The question is which biaxial strain in the (110) plane gives In8As7P (I-42m) a volume per atom of 28.11 Å³, with a tolerance of 0.04 Å³. PBEsol calculations in Quantum ESPRESSO settle it. The choice is limited to -0.75, 0, +0.75 and +1.5 %, since calculations are possible at these settings and at no others.

Starting at 0 %, the result is 27.84 Å³. It is known that stretching a crystal usually gives it more volume. Because the current value is too low, the next run used +0.75 % and obtained 28.10 Å³. This is within the tolerance. The search is complete after two runs.